W3MoSe6S2 (P3m1): steering its volume per atom with the strain along [1-100] under uniaxial stress

We look for the strain along [1-100] under uniaxial stress that gives W3MoSe6S2 (P3m1) a volume per atom of 18.08 Å³, within 0.02 Å³, using GFN1-xTB calculations in tblite. The available runs cover -3, -2, -1 and 0 % and nothing in between.

The first run, at 0 %, gives 18.50 Å³.

It is known that stretching a crystal usually gives it more volume. With the current value too high, the search moves to -2 % and obtains 18.22 Å³.

The last two results, joined by a straight line, suggest about -3.0 %. At -3 %, the nearest setting on offer, the value is 18.08 Å³.

The value meets the target of 18.08 Å³ within the tolerance. The search is complete after three runs.